Among 11 point defects in crystals that contain tellurium, one with a change in volume per atom of 0.774 % is wanted. Results within 0.060 % count as a match. The change in volume per atom comes from PBE+D3(BJ) calculations in VASP 6.6.1, done for one candidate after another. For each candidate, the distance to the site's neighbours is already known from earlier work. The table shows these values.

| candidate | crystal structure | defect | mean distance to neighbours (Å) |
|---|---|---|---|
| Ga4Te2SeS | P3m1 | 4.17% Si | 2.54 |
| TiMoTe2S2 | P-6m2 | 11.1% Nb | 2.75 |
| VMo3Te2S6 | P3m1 | P-doped, cell of 36 atoms | 2.43 |
| ZrTe2 | CdI2 type | 12.5% Br, −0.75% biaxial strain in the (0001) plane | 2.80 |
| InSbTe2Se | R3m | 14.3% Bi | 2.97 |
| NbTeSe | P-6m2 | As-doped, cell of 36 atoms | 2.56 |
| Zr2Hf3Te5S5 | P3m1 | 25% Sc | 2.48 |
| ScSbTe2Se | Cm | Pb-doped, cell of 30 atoms | 3.33 |
| Mo4Te3SeS4 | P3m1 | 8.33% Cl | 2.51 |
| TaWTeS3 | P3m1 | 8.33% N | 2.04 |
| TaMo3Te2S6 | P-6m2 | Sb-doped, cell of 36 atoms | 2.79 |

Earlier results for point defects in crystals that contain tellurium show a trend. Those with a larger distance to the site's neighbours mostly have a larger change in volume per atom. We use this to guide the choice. First, P-doped VMo3Te2S6 is calculated. The result is −0.439 %. The value lies below the target. A crystal with a larger distance to the site's neighbours is therefore next. This is ZrTe2 with 12.5% Br, at 2.80 Å. The result is 0.481 %. A straight line through the last two results puts the target at a distance to the site's neighbours of about 2.92 Å. Of the remaining candidates, InSbTe2Se with 14.3% Bi comes nearest, with 2.97 Å. It gives 0.793 %. This crystal meets the target. No further candidates need to be checked.